The question was which of 13 films with (100) faces reaches an ionisation energy of 5.77 eV within 0.10 eV, and we answered it by calculating one candidate at a time with LDA in VASP. Before the calculations, the structures were relaxed with a different method, r2SCAN. Earlier calculations give the band gap of each candidate, listed below.

```
candidate	crystal structure	film	band gap (eV)
Si2Ge(100)	Imm2	7.8 Å, H-capped	1.097
CaSO4(100)	Cmcm	7.0 Å	5.636
In2CuAsSe2(100)	I-4m2	8.4 Å	0.243
Sr2ZrTiO6(100)	I4/m	11.2 Å	2.917
ScIn2N3(100)	Cmc2_1	16.0 Å	1.139
Ag2S3(100)	Fdd2	12.0 Å	0.947
Ga3As2P(100)	I-4m2	4.0 Å	1.500
Zn3Se2S(100)	Cmc2_1	17.6 Å	1.731
ScTaO4(100)	I-4m2	3.9 Å	4.067
CO2(100)	P4_12_12	8.1 Å	4.690
Zn4TeSe2S(100)	I-42m	14.2 Å	0.677
Cd3SeS2(100)	Imm2	8.4 Å	1.432
AlInAs2(100)	Pmn2_1	6.2 Å	0.666
```

Earlier results for films with (100) faces show that those with a larger band gap mostly have a higher ionisation energy, which guides the choice among these candidates.

Starting with In2CuAsSe2(100), we obtain 4.97 eV. Too low, so a larger band gap was needed next. Cd3SeS2(100), with a band gap of 1.432 eV, yields 6.11 eV. The last two results, taken on a straight line, call for a band gap near 1.077 eV, and the best match remaining, Si2Ge(100) with 1.097 eV, gives 4.72 eV. This is too low, so we turned to a crystal with a larger band gap: ScIn2N3(100), whose band gap is 1.139 eV, gives 5.76 eV. This lies within the tolerance around the target of 5.77 eV, so this crystal is the one sought, found after four runs.